# Longitudinal speed of sound of TiN (rock salt) as a function of share of Ti replaced by Hf

Calculations with LDA in the unnamed plane-wave code are used to identify the share of Ti replaced by Hf that brings the longitudinal speed of sound of TiN (rock salt) to 9.37 km/s, within 0.40 km/s. Only the settings 0, 25, 50, 75 and 100 % are accessible to calculation.

A first calculation is carried out at 25 % and returns 8.44 km/s. As the value is too low and the direction of change is not yet known, a second run at 75 % is performed, with a result of 6.66 km/s. The previous step moved away from the target, so the search turns to 0 %, on the opposite side. This yields 10.39 km/s. The settings 0 % and 25 % are adjacent among those available, and the target of 9.37 km/s lies between their results, yet neither result falls within the tolerance. The closer of the two is 25 %, with 8.44 km/s. Linear interpolation between the two results places the target at about 13 %.